## Finding the biaxial strain in the (0001) plane that gives CdCl2 (R-3m) a chosen density

At which biaxial strain in the (0001) plane does the density of CdCl2 (R-3m) reach 4.06 g/cm³, within 0.01 g/cm³? Calculations with PBE+D3(BJ) in Quantum ESPRESSO answer this. Calculations are available only at -1, 0, +1 and +2 %.

The first run is made at 0 %. The result is 4.02 g/cm³.

The last result was too low. In general, stretching a crystal usually lowers its density. This led to −1 % as the next setting, with a result of 4.06 g/cm³. This is within the tolerance, and the search ended.